Adjusting the share of Mo replaced by Ta to reach a target volume per atom in WMo (Ama2)

For WMo (Ama2), the aim was to find the share of Mo replaced by Ta at which the volume per atom reaches 16.695 Å³, to within 0.070 Å³. The calculations were made with PET-OMat-S in UPET 0.3.1. Please keep in mind that the runs are restricted to 0, 25, 50, 75 and 100 %.

The calculation at 50 %, the first of the series, gave 16.851 Å³.

The result is too high, but a single run cannot indicate the direction. A second run at 100 % gave 17.490 Å³.

Since the last step led away from the target, I went to the other side, to 25 %, obtaining 16.524 Å³.

The target of 16.695 Å³ falls between the results for the neighbouring settings 25 % and 50 %. Since neither result is within the tolerance, no setting qualifies. The best available is 50 %, with 16.851 Å³, and a linear estimate between the two results gives about 38 %.